### Strain along [0001] under uniaxial stress required for a target minimum direct gap in GaInO3 (R3c)

To find at which strain along [0001] under uniaxial stress the minimum direct gap of GaInO3 (R3c) comes to 1.64 eV, within 0.01 eV, we ran calculations with PBEsol in Quantum ESPRESSO. Calculations can be run only at the following settings: 0, +1.5, +3 and +4.5 %.

The first run, at 0 %, gives 1.79 eV.

The starting setting sat at the edge of what is available, and the value it produced is too high. That leaves only settings on one side. Running +3 % next gives 1.65 eV. This is within the tolerance, so the search ends here after two runs.